We look for a crystal among 13 crystals of four elements whose effective hole mass is 1.5 mₑ, within 0.1 mₑ. The effective hole mass is calculated with PBEsol, using SIESTA 5.4.2, for one candidate after the other. The crystal structures were relaxed beforehand with r2SCAN, a different method from the one used for these calculations. We start from the minimum direct gap of each candidate, which earlier calculations have already provided:

```json
[
  {"candidate": "AlGa2As2P (Cm)", "minimum direct gap (eV)": 1.39},
  {"candidate": "Y2ScInN4 (P4mm)", "minimum direct gap (eV)": 0.34},
  {"candidate": "Al2Ga6AsP7 (P3m1)", "minimum direct gap (eV)": 1.29},
  {"candidate": "Hf2SiSnO8 (Cmm2)", "minimum direct gap (eV)": 2.78},
  {"candidate": "Sc2GaIn2N5 (R3m)", "minimum direct gap (eV)": 1.36},
  {"candidate": "Sc2AlGaN4 (I-4)", "minimum direct gap (eV)": 2.80},
  {"candidate": "Li4Nb4SO7 (Cm)", "minimum direct gap (eV)": 1.51},
  {"candidate": "Ti2SnPbO6 (P4mm)", "minimum direct gap (eV)": 2.09},
  {"candidate": "AlGaIn4N6 (Cm)", "minimum direct gap (eV)": 0.70},
  {"candidate": "SrCaHf2O6 (I-42m)", "minimum direct gap (eV)": 4.11},
  {"candidate": "LaYAl2O6 (P2_1/c)", "minimum direct gap (eV)": 3.22},
  {"candidate": "Sc2In2BN5 (R3m)", "minimum direct gap (eV)": 1.33},
  {"candidate": "MgPbSeS (P-6m2)", "minimum direct gap (eV)": 1.03}
]
```

Earlier results for crystals of four elements show that those with a larger minimum direct gap mostly have a larger effective hole mass. We use this to guide the choice of the next candidate.

A first calculation for Ti2SnPbO6 gives 0.5 mₑ. That is too low. Moving to a larger minimum direct gap, we take LaYAl2O6, whose minimum direct gap is 3.22 eV. Its result is 1.5 mₑ. LaYAl2O6 gives 1.5 mₑ, close enough to 1.5 mₑ, and the search is complete.